## Search for the biaxial strain in the (001) plane at which ZrWTe8 (P422) reaches a target mean nearest-neighbour distance

Sought: the biaxial strain in the (001) plane at which ZrWTe8 (P422) has a mean nearest-neighbour distance of 2.8723 Å, within 0.0007 Å. Calculated with PBEsol in CP2K. The settings open to calculation are 0, +1.2, +2.4 and +3.6 %, and no others.

The search starts at +2.4 %, with a result of 2.8821 Å. The current value is too high. It is known that stretching a crystal usually moves its atoms apart. The next setting is therefore 0 %, giving 2.8721 Å. This is within the tolerance. The search is complete after two runs. An interpolation between runs gives about +0.05 % for exactly 2.8723 Å.